Finding a crystal with a wanted elastic constant C11 among crystals that contain zinc

Goal of this workflow: among 14 crystals that contain zinc, find one whose elastic constant C11 is within 9 GPa of 152 GPa. The candidates are calculated one at a time in MACE at the MACE-MPA-0 level.

For reference, the candidates and their formation energies from earlier calculations are:

```
candidate	formation energy (eV/atom)
CaZnCd2O4 (P3m1)	-1.671
Zn4TeSe3 (P-43m)	-0.644
Zn5HgTeS5 (P3m1)	-0.626
ZnSnSb2 (I-42d)	-0.060
ZrZnSeO2 (P4/mmm)	-1.749
CaZn5O6 (P3m1)	-1.752
ZnBe3O4 (I-42m)	-2.483
ZnHg3Se2S2 (P3m1)	-0.281
Ti2ZnPt (P4/mmm)	-0.528
CaZn2SbAs (P3m1)	-0.540
Zn3SiSe (P3m1)	-0.008
Zn5CdTeS5 (P3m1)	-0.681
Zn2TeSe (R3m)	-0.585
Nb6ZnSn (Pm-3)	-0.070
```

Previous results for crystals that contain zinc show elastic constant C11 mostly decreasing as formation energy increases, so the candidates are chosen with that in mind.

First up is ZnHg3Se2S2. The calculation gives an elastic constant C11 of 57 GPa. That is too low, so we move to a crystal with a lower formation energy: Zn5CdTeS5, at −0.681 eV/atom. It gives 85 GPa. A linear estimate from the last two results points to a formation energy of roughly −1.638 eV/atom. We take CaZnCd2O4, at −1.671 eV/atom the nearest one left, and obtain 122 GPa. From the last two results, a linear estimate gives a formation energy of about −2.474 eV/atom. ZnBe3O4, at −2.483 eV/atom, is the closest remaining candidate, and the calculation gives 276 GPa. A straight line through the last two results puts the target at a formation energy of about −1.829 eV/atom. Of the candidates left, CaZn5O6 comes nearest with −1.752 eV/atom, and it gives 158 GPa. That matches 152 GPa within the tolerance, so this crystal is the one, found after five runs.